Among 11 crystals that contain germanium, we seek a minimum direct gap of 3.046 eV, within 0.200 eV. Each trial is one r2SCAN calculation in VASP. The structures had been relaxed beforehand with a different method, PBEsol.

For each candidate, the mean atomic mass is given:

| candidate | mean atomic mass (u) |
|---|---|
| Si5Ge3 (P-43m) | 45 |
| HfSiGe2O8 (C2) | 40 |
| TiGeO4 (F-43m) | 31 |
| SiGe2SnO8 (P3m1) | 35 |
| SiGe3O8 (Cmmm) | 31 |
| CdGeH2O4 (Pm) | 31 |
| SiGe3Sn2N8 (C2/m) | 43 |
| Si5GeN8 (R-3m) | 23 |
| CsGeI2Br (Pmm2) | 108 |
| SiGeSn2 (R3m) | 85 |
| ZrHfGe2O8 (P422) | 45 |

Use the trend found earlier for crystals that contain germanium: a higher mean atomic mass mostly means a smaller minimum direct gap.

The first candidate is Si5Ge3, with a minimum direct gap of 0.702 eV. To bring the value up, we choose a lower mean atomic mass. Si5GeN8 has 23 u and gives 2.990 eV. This is the one looked for. It agrees with 3.046 eV within the tolerance.